A screen of crystals that contain oxygen for a chosen volume per atom

The task is to find, among 11 crystals that contain oxygen, a crystal whose volume per atom is 13.0 Å³, within 0.2 Å³. Each candidate is calculated in turn with SevenNet-l3i5 as implemented in SevenNet 0.13.0. Each candidate's mean atomic mass is available beforehand and is shown below.

```
candidate,structure,mean atomic mass (u)
TiWO5,Pmn2_1,44.53
MgHg3O4,Pm,86.26
BaTiO3,Amm2,46.64
CaTiO3,Imma,27.19
MgZnGeSnO6,R3,37.70
SmO,rock salt,83.18
SrSnO3,Pnma,50.87
Hf2TiWO8,Pmmm,59.72
V2CdGeO6,R3,38.29
BaSnSO2,P4/mmm,64.02
La2MgTiO6,R-3,44.60
```

Earlier results for crystals that contain oxygen show a tendency for the volume per atom to be larger when the mean atomic mass is higher. This is used to guide the selection.

The first candidate is MgHg3O4, with a volume per atom of 16.8 Å³. The result lies above the target. Moving to a lower mean atomic mass, we calculate SrSnO3 (mean atomic mass 50.87 u) and find 13.8 Å³. From the last two results, a linear estimate suggests a mean atomic mass of about 41.43 u. We therefore calculate TiWO5, whose mean atomic mass of 44.53 u is the closest left, and obtain 13.6 Å³. Since the result is too high, the next candidate should have a lower mean atomic mass. We choose MgZnGeSnO6, with 37.70 u, and obtain 11.1 Å³. Because this is too low, the search moves to V2CdGeO6, a crystal with a higher mean atomic mass of 38.29 u. Its result is 12.3 Å³. The search ends here without a match for the target of 13.0 Å³. The results obtained so far, read alongside the guiding rule, indicate that the wanted crystal should have a mean atomic mass between 38.29 u and 44.53 u. No candidate that remains untried has a mean atomic mass in this interval. Of the crystals computed, TiWO5 came closest, with a value of 13.6 Å³.